**Selection of a crystal with a target formation energy from crystals that contain vanadium**

This section describes a search among 12 crystals that contain vanadium for a formation energy of -0.3341 eV/atom, with a tolerance of 0.0200 eV/atom. Calculations are performed with r2SCAN in GPAW 26.7.0, one candidate at a time.

For all candidates, the mean atomic mass is available in advance, as listed below.

| candidate | mean atomic mass (u) |
|---|---|
| Hf2VC3 (P2_1/m) | 73.99 |
| HfTaVC2 (R3m) | 86.88 |
| VWSi (P-62m) | 87.62 |
| TiVGa5 (Pmc2_1) | 63.92 |
| TiVC2 (R-3m) | 30.71 |
| VMnAlB2 (C2/m) | 30.90 |
| ZrV2W3Si3 (Amm2) | 92.10 |
| Mg2VInO6 (Cc) | 31.04 |
| Ti4Ta3VC8 (C2/m) | 55.08 |
| V3Re7 (P3m1) | 145.63 |
| ZrTi2VSi4 (Pmmm) | 43.78 |
| VMo2Si5Ge (Cm) | 50.66 |

For crystals that contain vanadium, it is known from earlier results that a higher mean atomic mass is mostly accompanied by a higher formation energy. This trend is used to select the next candidate. As the first candidate, TiVC2 is calculated, and its formation energy comes out as -0.8051 eV/atom. A higher mean atomic mass is sought in the next candidate because the last result lies below the target. This leads to VMo2Si5Ge, with 50.66 u, which gives -0.3657 eV/atom. A linear estimate from the last two results places the target near a mean atomic mass of 52.09 u. The closest remaining candidate is Ti4Ta3VC8, at 55.08 u, which yields -0.8984 eV/atom. The result for Ti4Ta3VC8 moved away from the target, contrary to the rule of thumb, which shows that the mean atomic mass is not the only factor. The search is continued. A higher mean atomic mass is sought in the next candidate because the last result lies below the target. This leads to HfTaVC2, with 86.88 u, which gives -0.6763 eV/atom. From the last two results, a linear estimate points to a mean atomic mass of roughly 135.88 u. Among those left, V3Re7 is closest with 145.63 u. It returns 0.1157 eV/atom. This result is above the target, so a crystal with a lower mean atomic mass is taken next: ZrV2W3Si3, whose mean atomic mass is 92.10 u. It gives -0.3399 eV/atom. This is within the tolerance around the target of -0.3341 eV/atom, so this crystal is the one sought. The search is ended after six runs.